The aim is to identify, among 9 crystals of space group P-42_1m, one whose shear modulus equals 95.9 GPa within 3.0 GPa. Each candidate is calculated separately in VASP using PBEsol.

For each candidate, the mean nearest-neighbour distance is available from earlier work and appears in the table below.

```
candidate	mean nearest-neighbour distance (Å)
BaTeS2	2.68
RuWO4	1.94
BaS3	2.36
MgSb2O6	1.95
SnSiO4	1.84
BaTe3	3.12
MgBi2O6	2.07
BaSe3	2.63
GeSnO4	1.93
```

Previous results for crystals of space group P-42_1m suggest that the shear modulus is mostly lower when the mean nearest-neighbour distance is larger, and the candidates are chosen accordingly.

The initial calculation, for MgBi2O6, returns 52.2 GPa. This lies below the target. With its smaller mean nearest-neighbour distance of 1.84 Å, SnSiO4 is calculated next and gives 129.1 GPa. Linear estimation from the two latest results points to a mean nearest-neighbour distance near 1.94 Å. The remaining candidate closest to this is RuWO4 (1.94 Å), for which the result is 108.6 GPa. A linear estimate from the two most recent results places the target near a mean nearest-neighbour distance of 2.00 Å. The closest remaining candidate is MgSb2O6 (1.95 Å), which yields 79.0 GPa. After four runs, the search is closed without a result. The rule used to select candidates, taken together with the values already computed, places the required mean nearest-neighbour distance between 1.94 Å and 1.95 Å. No untried candidate lies in this range. Of the crystals examined, RuWO4 came nearest, with 108.6 GPa.